**The transverse speed of sound of crystals of space group P2_1 that contain oxygen and the search for a target value**

This section asks which of 10 crystals of space group P2_1 that contain oxygen reaches a transverse speed of sound of 2.0 km/s, to within 0.1 km/s. Candidates are calculated one by one with MACE-MPA-0 in MACE 0.3.16. Earlier calculations give the volume per atom of every candidate. These values are collected in the table below.

| candidate | volume per atom (Å³) |
|---|---|
| ZrNbNO3 | 11.82 |
| ZrNbO4 | 11.64 |
| CsSbH2O4 | 18.71 |
| HfNbNO3 | 11.60 |
| CsAsH2O4 | 17.05 |
| Ba2SiGeO6 | 17.31 |
| Hf2TeSO2 | 16.77 |
| YNbO4 | 12.53 |
| YTaO4 | 12.30 |
| TiNbNO3 | 10.66 |

Earlier results for crystals of space group P2_1 that contain oxygen show that those with a larger volume per atom mostly have a lower transverse speed of sound. This guides the choice of candidates.

CsSbH2O4 is calculated first. The result is 1.4 km/s. Being below the target, this calls for a candidate with a smaller volume per atom. Hf2TeSO2, at 16.77 Å³, gives 2.0 km/s. This crystal is therefore the one that was sought.